Finding a crystal with a given bulk modulus among crystals of space group P4mm that contain silver

We searched 13 crystals of space group P4mm that contain silver for one with a bulk modulus of 125 GPa, within 3 GPa. Each candidate was calculated in turn with PBEsol in the unnamed plane-wave code. Earlier calculations give the volume per atom of every candidate. These values are listed below.

```
candidate,volume per atom (Å³)
Zr2Ti2CuAg,17.657
CuAgIrRu,13.905
TiCuAgRu,14.276
TaAlCuAg,14.940
Al3NiAgIr,13.695
Cu2AgPt,13.564
ZrAlCuAg,16.135
Na2Ag2TeSe,23.001
TiAgRuW,15.560
TiAlCuAg,14.736
TiAlNiAg,14.277
TiCoAg2,14.918
NiCu2Ag,12.402
```

We guided the choice by a trend seen in earlier results for crystals of space group P4mm that contain silver. Those with a larger volume per atom mostly show a lower bulk modulus.

1. We began with TiAgRuW, which gives 183 GPa.
2. The result exceeds the target. Zr2Ti2CuAg, with its larger volume per atom of 17.657 Å³, gives 120 GPa.
3. The value is too low. The next candidate, ZrAlCuAg, has a smaller volume per atom of 16.135 Å³ and gives 124 GPa.

It is therefore the crystal we were looking for. The search took three runs.